**Screening films with (010) faces that contain selenium for a target ionisation energy**

The search covers 10 films with (010) faces that contain selenium and looks for an ionisation energy of 6.08 eV within 0.06 eV. Each candidate is calculated in turn with LDA in SIESTA. Crystal structures come from a prior relaxation with PBEsol.

The band gap of every candidate is known from earlier calculations and is listed below.

```
candidate        crystal structure    film  band gap (eV)
Ga2Se3(010)                     Cc  17.5 Å           1.17
Zn2SeS(010)                     Cm   7.8 Å           2.64
Pb5SeS4(010)                  Immm   8.9 Å           0.80
ZnCdSe2(010)                    Cm   8.3 Å           1.85
Ge3TeSeS(010)                   Cm   7.9 Å           0.76
Sb4Te5Se(010)                   Cm   4.2 Å           1.20
Mg2SeS(010)                   Pmmn  21.3 Å           1.75
Rb2CaHfSe4(010)               C2/m  10.1 Å           0.20
Hg4TeSeS2(010)                  Cm   8.6 Å           0.94
Mg4TeSe3(010)                   Cm  10.7 Å           2.44
```

For films with (010) faces that contain selenium, the ionisation energy is mostly higher where the band gap is larger, according to earlier results. The next candidate is chosen on this basis.

The first candidate is Sb4Te5Se(010), with an ionisation energy of 4.90 eV. To raise the result, Zn2SeS(010) is tried, with a larger band gap of 2.64 eV. It gives 6.09 eV. This crystal is the one sought, and the search ends.